We search 8 zirconium-doped crystals that contain tin for one with a maximum gap near the Fermi level of 0.48 eV, within 0.10 eV. Each candidate is calculated separately with PBEsol in VASP. Earlier calculations give the distance to the site's neighbours of each candidate. They are listed below.

| candidate | crystal structure | defect | mean distance to neighbours (Å) |
|---|---|---|---|
| TiNiSn | half-Heusler | Zr-doped, cell of 24 atoms | 2.5872 |
| SnSiO4 | Cmmm | Zr-doped, +2% biaxial strain in the (001) plane, cell of 24 atoms | 2.0689 |
| Hf2SiSnO8 | I-4m2 | Zr-doped, cell of 24 atoms | 2.0629 |
| BaSnO3 | cubic perovskite | Zr-doped, cell of 35 atoms | 2.0824 |
| Ba2TiSnO6 | Amm2 | Zr-doped, cell of 40 atoms | 2.0791 |
| Hf2GeSnO6 | – | Zr-doped, sheet, cell of 30 atoms | 2.0936 |
| HfSn3O8 | Pmmm | Zr-doped, cell of 24 atoms | 2.0936 |
| SnSO | P2_13 | Zr-doped, cell of 24 atoms | 2.0704 |

Among zirconium-doped crystals that contain tin, distance to the site's neighbours and maximum gap near the Fermi level mostly move in opposite directions: a larger distance to the site's neighbours tends to mean a smaller maximum gap near the Fermi level. This guides our choice.

The search begins with Zr-doped Ba2TiSnO6. The result is 2.15 eV.

Too high. Next is Zr-doped TiNiSn, whose distance to the site's neighbours is larger, at 2.5872 Å. The result is 0.45 eV.

The result meets the target of 0.48 eV, so this is our crystal.